Here is how I searched the 12 crystals of space group P4/nmm for one with a density of states near the Fermi level of 0.54 states/eV per atom, to within 0.02 states/eV per atom. Each density of states near the Fermi level was calculated separately with LDA in FLEUR MaX-R8.1. For the structures, I took the ones previously relaxed with PBE+D3(BJ).

For every candidate the mean atomic mass was already available, as the table below shows.

```
candidate  mean atomic mass (u)
NiS                       45.38
SiSnTe                    91.46
MnS                       43.50
PbSO                      85.09
CuS                       47.80
InBi                     161.90
CuSe                      71.26
PtSO                      81.05
Sb2Se                    107.50
FeS                       43.95
MoSO                      48.00
CoS                       45.50
```

Among crystals of space group P4/nmm, a higher mean atomic mass has mostly gone with a lower density of states near the Fermi level in earlier results, which helped decide which candidate to try.

To begin with I took CoS, which gave 1.11 states/eV per atom. Being too high, the result pointed to a crystal with a higher mean atomic mass. That was Sb2Se, at 107.50 u, with a result of 0.44 states/eV per atom. A straight line through the last two results puts the target at a mean atomic mass of about 98.25 u. Of the crystals left, SiSnTe comes nearest, at 91.46 u, and it gave 0.43 states/eV per atom. SiSnTe did not behave as the rule of thumb suggested and moved the result away from the target. Evidently the mean atomic mass is not the whole story, and I kept going. Being too low, the result pointed to a crystal with a lower mean atomic mass. That was PtSO, at 81.05 u, with a result of 0.56 states/eV per atom. This is therefore the crystal the search was meant to find, reached after four runs.